The search concerns Si2AsP (single layer): which biaxial strain in its plane gives a film height of 4.807 Å, within 0.010 Å? It is carried out with SevenNet-l3i5 in SevenNet. Runs can be performed at the following settings only: -2, -1, 0, +1 and +2 %.

The search begins at 0 %, which gives 4.759 Å. This lies below the target. For a second point, the run at -1 % gives 4.811 Å. The target is reached within the tolerance, and the search is stopped. For exactly 4.807 Å, interpolation gives about -0.92 %.